# Which biaxial strain in the (0001) plane gives the wanted volume per atom for TiSiC2 (P3m1)

To find the biaxial strain in the (0001) plane that gives TiSiC2 (P3m1) a volume per atom of 11.79 Å³ (within 0.04 Å³), I ran Quantum ESPRESSO 7.5 with PBEsol at several settings. We can only run it at -1.5, 0, +1.5 and +3 %.

First I tried 0 %. The result was 11.55 Å³.
We are too low at this point. It is known that stretching a crystal usually gives it more volume. That points to +3 %, which gives 12.01 Å³.
A straight line through the two latest results hits the target near +1.6 %. The nearest setting is +1.5 %, and there the result was 11.78 Å³.
This lies within the tolerance of the target. The search took three runs.